### Following the mean nearest-neighbour distance of Zn3CdO4 (Cm) as the biaxial strain in the (100) plane changes, up to the target value

Using MACE-MPA-0 in MACE, we look for the biaxial strain in the (100) plane that brings the mean nearest-neighbour distance of Zn3CdO4 (Cm) to 2.0331 Å, within 0.0010 Å. Keep in mind, though, that runs are possible at -2, -1, 0, +1 and +2 % and nowhere in between.

First we try −2 %. That gives 2.0112 Å. The value so far is too low, and since stretching a crystal usually moves its atoms apart, the next setting to try is 0 %, which gives 2.0223 Å.

The linear estimate from the last two runs is about +1.9 %. We take +2 %, as close as we can get, which gives 2.0338 Å. That result is within the tolerance, and the search ends.